## Target elastic constant C11 within a set of crystals that contain carbon

Using UPET with PET-OMat-S, the elastic constant C11 is calculated for candidates from 10 crystals that contain carbon, one at a time, until one reaches 251.7 GPa within 7.0 GPa. The volume per atom of each candidate is known from earlier calculations and is listed below.

| candidate | volume per atom (Å³) |
|---|---|
| RuBC (P6_3mc) | 8.509 |
| TaNbSiC (R3m) | 14.267 |
| ScVC2 (R-3m) | 10.555 |
| Nb3WMo2C3 (P3m1) | 13.408 |
| WC (zinc blende) | 12.987 |
| Nb4MoCN4 (R3m) | 11.035 |
| Hf2TiC3 (P-3m1) | 11.779 |
| ZrHfCN (P3m1) | 12.386 |
| VAlC2 (P6_3mc) | 11.819 |
| TaNbCN (P4/mmm) | 11.133 |

Earlier results for crystals that contain carbon show that those with a larger volume per atom mostly have a lower elastic constant C11, and this guides the choice of candidates. Starting with Hf2TiC3 gives an elastic constant C11 of 448.7 GPa. This is too high, so a crystal with a larger volume per atom comes next: TaNbSiC, whose volume per atom is 14.267 Å³. It gives 255.6 GPa. This crystal is therefore the one being looked for.